**Selecting a crystal by shear modulus from crystals that contain tin**

Which of 15 crystals that contain tin comes to a shear modulus of 79.47 GPa, within 2.00 GPa? Calculations with PET-MAD-S 1.6 in UPET, made one candidate at a time, answer this. The mean nearest-neighbour distance of each candidate is known from earlier calculations and is listed in the following table.

| candidate | structure | mean nearest-neighbour distance (Å) |
|---|---|---|
| IrSnSe | P2_1/c | 2.531 |
| Ge5Sn7 | Cm | 2.633 |
| HgSnPN | P3m1 | 2.227 |
| AuSn2Bi | P-3m1 | 2.942 |
| ZnSn2Te3 | P-3m1 | 3.040 |
| ZnAg2SnS4 | Pmn2_1 | 2.398 |
| Si6Ge3Sn7 | Pm | 2.532 |
| SnPbB12 | P4/mmm | 1.881 |
| PtSn2 | fluorite | 2.806 |
| Na2HgSnTe2S2 | Fmm2 | 2.614 |
| SnPb2C3 | Imm2 | 2.224 |
| Sc3SnC | Pm-3m | 2.448 |
| Cu12SiGeSn2 | Fmm2 | 2.554 |
| Si11Sn | P3m1 | 2.380 |
| InAuPd2Sn | P3m1 | 2.701 |

The choice was guided by earlier results for crystals that contain tin, in which a larger mean nearest-neighbour distance mostly came with a lower shear modulus.

I began with HgSnPN, which gave 25.58 GPa.

This is too low, so I turned to a crystal with a smaller mean nearest-neighbour distance: SnPbB12, whose mean nearest-neighbour distance is 1.881 Å. It gave 80.39 GPa.

That places the crystal within the tolerance, and the search among the candidates ended there.